### Searching crystals that contain nitrogen for a target density of states near the Fermi level

To find a crystal among 10 crystals that contain nitrogen with a density of states near the Fermi level of 0.653 states/eV per atom to within 0.020 states/eV per atom, sequential rSCAN calculations were carried out in GPAW. The mean atomic mass, already known for every candidate, is listed in the following table.

```
candidate,mean atomic mass (u)
HfN (rock salt),96.2
B3AsN2 (P3m1),22.6
WN (wurtzite),98.9
AlAuN2 (R3m),63.0
CrMoN2 (P-3m1),44.0
TiN (rock salt),30.9
WN (zinc blende),98.9
TaN (rock salt),97.5
TiMoN2 (P-3m1),43.0
AlMoN2 (P-3m1),37.7
```

For crystals that contain nitrogen, earlier results indicated that the density of states near the Fermi level was mostly higher when the mean atomic mass was higher. The choice of candidates followed this trend.

The calculation for TaN, the first candidate, yielded 0.401 states/eV per atom.

As the result was too low, WN (wurtzite) followed, with a higher mean atomic mass of 98.9 u. It gave 0.659 states/eV per atom.

This value fell within the tolerance, so the crystal was accepted and the search was concluded.